### The volume per atom of crystals of space group P-6m2 and the choice of a crystal

A volume per atom of 29.0 Å³, within 0.8 Å³, is sought among 11 crystals of space group P-6m2, calculating the candidates one by one with PBEsol in VASP.

Each candidate's mean atomic mass, known beforehand, is given below.

```
candidate  mean atomic mass (u)
NbMoAs2                    84.7
CsCdCO3F                   46.3
GdYTe2                    125.3
Al6CoAg                    41.1
ZrVCo6Ge5                  66.1
Mn3N                       44.7
TiIn2CoN4                  49.1
NbCrMo2N4                  49.1
TaVBe2C2                   45.7
BaPtSn                    150.4
MnGa2SnO6                  40.9
```

For crystals of space group P-6m2, earlier results show that a higher mean atomic mass mostly goes with a larger volume per atom, and this guides the choice. Starting with CsCdCO3F, the result is 15.6 Å³. This result is too low, so a crystal with a higher mean atomic mass is taken next: GdYTe2, with a mean atomic mass of 125.3 u. It gives 28.8 Å³. This is the crystal in question, and no further candidates need be examined.